# Target Young's modulus within crystals that contain indium

Among 11 crystals that contain indium, the search looks for a Young's modulus of 274.4 GPa, within 9.0 GPa. Each candidate is calculated in turn with PET-MAD-S 1.6 in UPET.

Earlier calculations give the following formation energy for the candidates.

| candidate | structure | formation energy (eV/atom) |
|---|---|---|
| Al2InBAs4 | P3m1 | -0.203 |
| GaIn2B3P3N3 | P31m | -0.346 |
| Mg10AlIn3 | Cm | -0.099 |
| In2AsP | R3m | -0.372 |
| Al2InN3 | Immm | -0.806 |
| InCuAgAu | P3m1 | 0.088 |
| NaIn3 | Cu3Au type | -0.167 |
| YSc2In2N5 | R3m | -1.249 |
| In6SbAs3N2 | P3m1 | -0.023 |
| Al3GaInP5 | Imm2 | -0.609 |
| SrInN | P4_2/mmc | -0.308 |

Earlier results for crystals that contain indium show that those with a higher formation energy mostly have a lower Young's modulus. This guides the choice here. For In2AsP, the first candidate, the result is 69.1 GPa. Too low. Next comes YSc2In2N5, with a lower formation energy of -1.249 eV/atom, giving 273.1 GPa. This is the crystal that was sought, and the search ends.